**Search over thickness of a film with (010) faces for the wanted mean nearest-neighbour distance of SrTaNO2 (Pmc2_1)**

This part of the work searches over thickness of a film with (010) faces for SrTaNO2 (Pmc2_1) until its mean nearest-neighbour distance matches 2.070 Å to within 0.002 Å, using MACE-MPA-0 calculations in MACE. Only 5.7, 11.5, 17.2 and 23 Å are open to us as settings for the runs.

We started at 17.2 Å and got 2.063 Å. Since the value is too low and one run can't show the direction, we checked 11.5 Å as well, which gives 2.050 Å. Since the last step went the wrong way, the next run is at 23 Å, on the other side. It comes out at 2.071 Å. We are now within the tolerance of the target, so no further runs are needed. In total the search took three runs.